We searched for the share of Co replaced by Ni that gave ZrCo6Si6 (P6/mmm) a volume per atom of 12.23 Å³, within 0.01 Å³. The calculations used MACE-MPA-0 in MACE 0.3.16. Runs were possible only at 0, 16.7, 50, 83.3 and 100 %.

First we tried 16.7 %. That gave 12.06 Å³. That was too low. One run did not show which way to go, so we tried 83.3 %. It gave 12.18 Å³.

The direction was right and the step too short. So we tried 100 %, further on. The value was 12.23 Å³. This was within the tolerance. The search stopped.